Screening crystals of space group P2 by effective electron mass

We ask which of 8 crystals of space group P2 has an effective electron mass of 0.56 mₑ, within 0.04 mₑ. We compute the effective electron mass for one candidate at a time with PBE in VASP 6.6.1. Before computing these properties, we relaxed each structure with PBEsol. The following table lists the band gap of every candidate from earlier calculations.

| candidate | band gap (eV) |
|---|---|
| HfSiO4 | 4.739 |
| SiGeO4 | 4.128 |
| MgTa2SiO8 | 3.390 |
| MgHfTa2O8 | 4.014 |
| HfSiSnO6 | 3.516 |
| SiCO4 | 6.543 |
| ZnCdMo2O8 | 2.277 |
| ZrSiGeO6 | 4.598 |

In earlier results for crystals of space group P2, a larger band gap usually accompanies a smaller effective electron mass. Candidates are chosen with this in mind.

ZnCdMo2O8 is calculated first. The result is 1.50 mₑ. This exceeds the target. The next candidate has a larger band gap. We choose HfSiO4, with 4.739 eV, which yields 0.59 mₑ. The search is complete after two runs, as this crystal meets the target within the tolerance.